**Finding the strain along [1-100] under uniaxial stress at which W4Te3Se5 (P3m1) reaches a wanted density**

I want the strain along [1-100] under uniaxial stress at which W4Te3Se5 (P3m1) has a density of 9.74 g/cm³, to within 0.01 g/cm³. To find it, I run PET-OMat-S+D3(BJ) calculations in UPET. Only the following settings can be computed: -2.25, -1.5, -0.75 and 0 %.

A first run at 0 % yields 9.70 g/cm³.

With the value too low, I use the fact that stretching a crystal usually lowers its density and pick -1.5 % next. This gives 9.78 g/cm³.

The straight line through the last two runs crosses the target at about -0.75 %. I therefore calculate at -0.75 %, the nearest setting, which yields 9.74 g/cm³.

At -0.75 % I obtain 9.74 g/cm³, which is close enough to 9.74 g/cm³. The search took three runs.